In this example we wanted to know at which shear strain between [100] and [010] the mean nearest-neighbour distance of NiPdSiGe (Pm) reached 2.3361 Å, within 0.0006 Å. We answered this with LDA calculations in VASP. We could only run calculations at 0, +1.8, +3.6 and +5.4 %, so we limited the search to these settings.

At 0 %, the first calculation gave 2.3384 Å.
We had started at one end of the range, and the result there was already too high. Because no setting lay further out on that side, the search could only continue in the other direction. The next run used +3.6 % and returned 2.3327 Å.
Using a linear estimate from the last two runs, we expected the target at about +1.5 %. The run at +1.8 %, the nearest available setting, gave 2.3358 Å.
The run at +1.8 % gave 2.3358 Å, which met the target. In total we made three runs.